Search over biaxial strain in the (0001) plane for a target in-plane stress of GaSe (P6_3/mmc)

For GaSe (P6_3/mmc), the biaxial strain in the (0001) plane is sought at which the in-plane stress equals 1.217 GPa to within 0.300 GPa. The runs were made in GPAW with PBE+D3(BJ). The runs are limited to -2.4, -1.2, +1.2 and +2.4 %, and no other settings can be calculated.

A first run was made at −1.2 %, giving −1.409 GPa.

The result so far is too low. Given that more stretching needs more tensile stress, the appropriate next setting is +2.4 %, and the value obtained with it is 2.416 GPa.

A linear estimate from the last two runs places the target near +1.3 %. The closest available setting is +1.2 %, where 1.272 GPa was obtained.

The value is accepted, since it falls within the tolerance of the target. The search ends after three runs.